Tuning the lattice parameter c of NbN (NiAs type) through the share of Nb replaced by Ta

The aim of this part of the work was to locate the share of Nb replaced by Ta for which the lattice parameter c of NbN (NiAs type) equals 5.563 Å within a tolerance of 0.002 Å. The calculations were carried out with PBEsol in the unnamed plane-wave code. Since runs are possible only at 0, 12.5, 62.5, 87.5 and 100 %, the answer is restricted to these values.

An initial calculation at 87.5 % yields 5.557 Å. Being too low, this result called for a second run to establish the direction of change. At 62.5 %, we obtain 5.539 Å.

A straight line through the last two results reaches the target at about 96 %. The nearest available setting is 100 %, which gives 5.567 Å. No available setting reached the target of 5.563 Å within the tolerance. Although it lies between the results for the adjacent settings 87.5 % and 100 %, both miss it, with 100 % coming closest at 5.567 Å. A straight line between the two results would reach the target at about 95 %.